### Biaxial strain in the (0001) plane as a handle on the density of GaGe2SbTe5 (P3m1)

Using rev-vdW-DF2 in Quantum ESPRESSO, we vary the biaxial strain in the (0001) plane for GaGe2SbTe5 (P3m1) until its density comes to 6.452 g/cm³, within 0.008 g/cm³. The set of possible settings is limited to -1.5, -0.75, 0, +0.75 and +1.5 %.

The first run, at +1.5 %, gives 6.285 g/cm³. The value so far is too low. Since stretching a crystal usually lowers its density, the next run uses +0.75 %, which gives 6.319 g/cm³. From the last two runs, a linear estimate places the target at about -2.18 %. At -1.5 %, the nearest available setting, we obtain 6.450 g/cm³. That is close enough to the target of 6.452 g/cm³, and the search stops.